Finding the strain along [100] under uniaxial stress at which Al3Ga3Sb2As3P (Cm) reaches a given transverse strain

For Al3Ga3Sb2As3P (Cm), the strain along [100] under uniaxial stress is sought at which the transverse strain comes to -0.7 % within 0.1 %. The runs use HSE06 in VASP 6.6.1. Calculations are available only at the following settings: -3, -1.5, +1.5 and +3 %.

A first run is made at -3 %. It gives 0.7 %. It is known that a crystal that is stretched in one direction usually shrinks across it. As the value is too high, the search moves to -1.5 % and obtains 0.4 %. Drawing a straight line through the last two results puts the target near +4.0 %. At +3 %, the nearest setting, the value is -0.7 %. This is within the tolerance, which ends the search after three runs.